### Finding the strain along [0001] under uniaxial stress at which Al3GaO6 (R-3) reaches a given transverse strain

We want to find the strain along [0001] under uniaxial stress that brings the transverse strain of Al3GaO6 (R-3) to −0.28 %, with a tolerance of 0.04 %, using PBEsol calculations in VASP. In this exercise the calculations can be carried out only at the settings -3, -1.5, +1.5 and +3 %, so the answer must be chosen from among these values.

Our first run is made at −3 %, and it gives 0.48 %. So far the value is too high. Since a crystal that is stretched in one direction usually shrinks across it, the next setting should lie on the side that corrects this, and we therefore try −1.5 %, which gives 0.23 %. The straight line through the two latest runs meets the target at about +1.6 %. Taking the nearest available setting, +1.5 %, we find −0.20 %. That moved towards the target without reaching it, so the next run goes on to +3 % and yields −0.38 %. The target of −0.28 % falls between the results for +1.5 % and +3 %, two neighbouring settings, and neither of these results lies within the tolerance. The nearer is +1.5 %, at −0.20 %. If the result changed linearly between the two settings, the target would be reached at about +2.2 %.